# Worked example: a target maximum zone-centre phonon frequency without LO shift among crystals of space group P3m1

Exercise: which of 13 crystals of space group P3m1 has a maximum zone-centre phonon frequency without LO shift of 599 cm⁻¹, within 20 cm⁻¹? The maximum zone-centre phonon frequency without LO shift is calculated with PET-OMat-S in UPET, one candidate at a time. Below, volume per atom for each candidate, taken from earlier calculations.

```
candidate,volume per atom (Å³)
Co7Au2Sn3,14.835
Cd5HgS6,26.313
Si4GeSnC4,13.354
AlCuIr2,13.938
NbMo7N8,10.234
Al4Pt2Ru2Mo,17.399
B3AsPN,10.597
Fe2NiPd,12.618
SrAlCdSi2,24.457
MnZn2CdO4,13.962
CoNiRuSi6,13.786
Mg2Zn2TeS3,23.967
Si5Ge5Sn2,24.221
```

For crystals of space group P3m1, earlier results show that those with a larger volume per atom mostly have a lower maximum zone-centre phonon frequency without LO shift, so the choice follows volume per atom. The first candidate is Al4Pt2Ru2Mo, with a maximum zone-centre phonon frequency without LO shift of 316 cm⁻¹. This is too low, so a crystal with a smaller volume per atom comes next: NbMo7N8, with a volume per atom of 10.234 Å³. It gives 604 cm⁻¹. NbMo7N8 gives 604 cm⁻¹, close enough to 599 cm⁻¹. Two runs were needed.